# Finding the biaxial strain in the (0001) plane that gives ZnSnO3 (R-3) a chosen band gap

Here we search for the biaxial strain in the (0001) plane that brings the band gap of ZnSnO3 (R-3) to 1.23 eV, to within 0.01 eV. Each trial is a calculation with PBEsol in VASP. Only 0, +0.5, +1 and +1.5 % are available as settings for the runs, and any answer must be chosen from among them.

At +1 %, the starting point of the search, the result is 1.29 eV.

So far the result is too high. With only one point we do not know which way the setting should move, so a second run at +1.5 % follows, giving 1.23 eV. The result lies within the tolerance, which means the search is finished. Reaching 1.23 eV took two runs.